### Finding the strain along [110] under uniaxial stress that gives CuBr (zinc blende) a wanted volume per atom

At what strain along [110] under uniaxial stress does CuBr (zinc blende) have a volume per atom of 22.58 Å³, to within 0.01 Å³? I find out with calculations in UPET, using PET-MAD-S 1.6. For this question I am restricted to runs at -0.8, 0, +0.8 and +1.6 %.

Beginning with 0 %, I get 22.51 Å³.

Because stretching a crystal usually gives it more volume, a value that is too low tells me which side to search. I choose +1.6 % and obtain 22.58 Å³. With this value inside the tolerance, the search is complete after two runs.